**Mean nearest-neighbour distance among crystals of two elements**

Question: which of 12 crystals of two elements has a mean nearest-neighbour distance of 3.2779 Å, within 0.0500 Å? The mean nearest-neighbour distance is calculated with rev-vdW-DF2 in VASP 6.6.1, one candidate at a time. Candidates and their known mean atomic mass:

| candidate | mean atomic mass (u) |
|---|---|
| Zr3Te4 (R-3m) | 112 |
| SnO (P4/nmm) | 67 |
| ZrSe2 (R-3m) | 83 |
| Ru3Mo (Pmmm) | 100 |
| ZrO2 (R-3m) | 41 |
| OsO4 (C2/c) | 51 |
| CuO (rock salt) | 40 |
| VTe4 (C2/c) | 112 |
| BN (P6_3/mmc) | 12 |
| LuGa3 (Cu3Au type) | 96 |
| MoO2 (P-3m1) | 43 |
| PbI2 (P6_3mc) | 154 |

The choice rests on earlier results for crystals of two elements. In these, the mean atomic mass and the mean nearest-neighbour distance mostly rise together.

Start with BN. Result: 1.4491 Å. The result is below the target. So the next pick is PbI2, with a higher mean atomic mass of 154 u. It gives 3.2499 Å. That is close enough to 3.2779 Å. This crystal is the answer.